# Searching crystals of three elements for a target maximum zone-centre phonon frequency without LO shift

The aim is to identify one of 14 crystals of three elements with a maximum zone-centre phonon frequency without LO shift of 876.90 cm⁻¹, accurate to 30.00 cm⁻¹, and PBE calculations in the unnamed plane-wave code are carried out candidate by candidate.

Earlier calculations provide the volume per atom for every candidate, as summarised below.

| candidate | volume per atom (Å³) |
|---|---|
| Na3AuI4 (R-3m) | 33.01 |
| ReMoO6 (P4mm) | 13.76 |
| CoCuSi4 (R-3m) | 13.77 |
| Ge2SnC (P-6m2) | 20.10 |
| Ga3InN4 (Amm2) | 12.80 |
| Al5InN6 (P31m) | 11.41 |
| Ni3HgC (Pm-3m) | 11.68 |
| ZrSi4C5 (R3m) | 11.61 |
| NbAg3Se4 (P-43m) | 30.54 |
| Na2Sn2O5 (P4/mmm) | 14.23 |
| Ge2BC2 (I4/mmm) | 12.51 |
| Nb2CN (R-3m) | 11.13 |
| HfSi2N4 (I-42d) | 10.63 |
| Cd5Te2S3 (R3m) | 29.87 |

The choice of candidates was guided by earlier results for crystals of three elements, in which a larger volume per atom is mostly accompanied by a lower maximum zone-centre phonon frequency without LO shift.

The first candidate is NbAg3Se4, whose maximum zone-centre phonon frequency without LO shift comes out as 273.01 cm⁻¹. As the result falls short of the target, the search turns to a crystal with a smaller volume per atom, namely Na2Sn2O5 (14.23 Å³), and obtains 717.57 cm⁻¹. Since the target is undershot, the next candidate is HfSi2N4, whose volume per atom is smaller at 10.63 Å³, and it returns 887.26 cm⁻¹. As this result meets the target within the tolerance, this crystal is the one being looked for, and the search was complete after three runs.